# Selecting from lead-doped crystals on the basis of change in volume per atom

One at a time, 9 lead-doped crystals are calculated with PBEsol in the unnamed plane-wave code until one shows a change in volume per atom of 3.3 %, within 0.2 %. Earlier calculations provide the distance to the site's neighbours for every candidate, as collected in the following table.

```
candidate	crystal structure	defect	mean distance to neighbours (Å)
Ti5Sn3	P6_3/mcm	Pb-doped, cell of 32 atoms	2.93
ThSb2	Cmme	Pb-doped, +1.5% biaxial strain in the (110) plane, cell of 24 atoms	3.27
Sr2NbAlO6	Fm-3m	Pb-doped, cell of 40 atoms	2.18
Sc2O3	C2/m	Pb-doped, cell of 30 atoms	2.31
AgInTe2	I-42d	Pb-doped, cell of 32 atoms	2.98
MnCo2Sn	Heusler	Pb-doped, cell of 32 atoms	2.60
InCd2AgS4	I-42m	Pb-doped, cell of 40 atoms	2.66
Ta3NbC4	Cmmm	Pb-doped, cell of 32 atoms	2.32
LiH	rock salt	Pb-doped, cell of 54 atoms	2.30
```

Earlier results for lead-doped crystals show that those with a larger distance to the site's neighbours mostly have a smaller change in volume per atom, which guides the choice among these candidates.

The search starts with Pb-doped Ta3NbC4, which gives 2.5 %. That is too low, so a crystal with a smaller distance to the site's neighbours comes next: Pb-doped Sr2NbAlO6, whose distance to the site's neighbours is 2.18 Å. It gives 5.4 %. Linear estimation from the last two results suggests a distance to the site's neighbours of about 2.28 Å. Nearest among those left is Pb-doped LiH, with 2.30 Å, which gives 7.0 %. Contrary to the rule of thumb, Pb-doped LiH moved the result away from the target. The distance to the site's neighbours therefore does not decide everything, and the search continues. Next, because the value is too high, comes Pb-doped Sc2O3, whose distance to the site's neighbours of 2.31 Å is larger. Its result is 3.2 %. The crystal thus meets the target within the tolerance, and the search ended.